Screening crystals of space group I4/mmm by band gap

The target is a band gap of 3.910 eV, with a tolerance of 0.200 eV. We compute candidates from 11 crystals of space group I4/mmm one after the other, using HSE06@PBE in GPAW. The crystal structures stem from an earlier relaxation with PBEsol.

We start from the mean atomic mass, which is known for all candidates:

```
candidate   mean atomic mass (u)
Mg5Zn3O8                   27.85
K2MgH4                     15.22
CsAuI3                    142.12
Sr2SnO4                    51.14
K5Sr2As3                   59.55
CaLi2Ta2O7                 43.99
K2CaF4                     27.75
NaAgO                      48.95
Li2Ag2I2O                  71.35
Zr2HfO6                    50.77
Li2PtH4                    30.43
```

Among crystals of space group I4/mmm, a higher mean atomic mass has mostly gone together with a smaller band gap in earlier results, and the search makes use of this. We start with K2MgH4. The calculation gives 4.571 eV. The result lies above the target. We move to a higher mean atomic mass and choose Mg5Zn3O8 (27.85 u), which yields 3.935 eV. This crystal is the one the search looks for, and the search ends after two runs.